# Finding a crystal with a set Young's modulus among crystals of four elements

This section searches 10 crystals of four elements for a Young's modulus of 103.81 GPa, within 8.00 GPa. Each candidate is calculated in turn with MACE-MPA-0+D3(BJ) in MACE 0.3.16.

Earlier calculations give the mean nearest-neighbour distance for every candidate. They are listed below.

```
candidate    structure  mean nearest-neighbour distance (Å)
Bi4Se3SCl4          Pm                               2.8163
BaSrP4O12         P2/m                               1.8053
Ba2SrSn3O9        Cmmm                               2.2299
Cs2ScCoBr6       P-3m1                               2.8694
Y2SiGeO7            Cm                               1.7900
HfSnSe2S2           Pm                               2.5871
AlGaInP3        C222_1                               2.4028
Al3Ga2As3P2        R3m                               2.4041
SrCaHf2O6         Cmmm                               2.1653
Y2AlGa2N5         R-3m                               2.1892
```

For crystals of four elements, earlier results link mean nearest-neighbour distance and Young's modulus. A higher value of one mostly comes with a lower value of the other. The choice of candidates follows this.

Candidate 1 is Y2AlGa2N5, with a Young's modulus of 222.23 GPa.

This result is too high. A crystal with a larger mean nearest-neighbour distance is therefore next. This is Bi4Se3SCl4, with a mean nearest-neighbour distance of 2.8163 Å. It gives 27.57 GPa.

A linear estimate from the last two results gives a mean nearest-neighbour distance of about 2.5707 Å. The closest remaining candidate is HfSnSe2S2, with 2.5871 Å. Its result is 46.48 GPa.

This is below the target. The next crystal is AlGaInP3, whose mean nearest-neighbour distance of 2.4028 Å is smaller. It gives 101.85 GPa.

This is within the tolerance. This crystal is the one sought.